A search among crystals that contain indium for a wanted minimum direct gap

We seek, among 11 crystals that contain indium, a crystal with a minimum direct gap of 1.844 eV. A deviation of 0.100 eV is accepted. Each candidate is calculated separately with PBEsol0, using the unnamed code. A prior relaxation with r2SCAN provided the crystal structures. The table gives the mean atomic mass of each candidate. These values are known in advance.

| candidate | structure | mean atomic mass (u) |
|---|---|---|
| AlGaIn2Sb4 | Cm | 101.67 |
| AlGa2InO6 | Cm | 37.72 |
| YSc2In2N5 | Imm2 | 47.85 |
| Ba3In2Se3O3 | Imm2 | 84.23 |
| GaInBN3 | P3m1 | 39.56 |
| Ba3In2S3O3 | Imm2 | 71.44 |
| Ba3In2Te3O3 | Imm2 | 97.49 |
| YScIn2N4 | R-3m | 52.44 |
| GaInSb2 | Pmn2_1 | 107.02 |
| NbInO4 | Cmmm | 45.29 |
| In2Ge2O7 | Fd-3m | 44.26 |

We draw on earlier results for crystals that contain indium. In these, a higher mean atomic mass usually comes with a smaller minimum direct gap. The search is guided accordingly. A first calculation, for AlGaIn2Sb4, gives a minimum direct gap of 1.252 eV. This is too low. The next candidate should have a lower mean atomic mass. We take Ba3In2Se3O3, with a mean atomic mass of 84.23 u. It gives 1.809 eV. The search is complete after two runs. This is the crystal sought.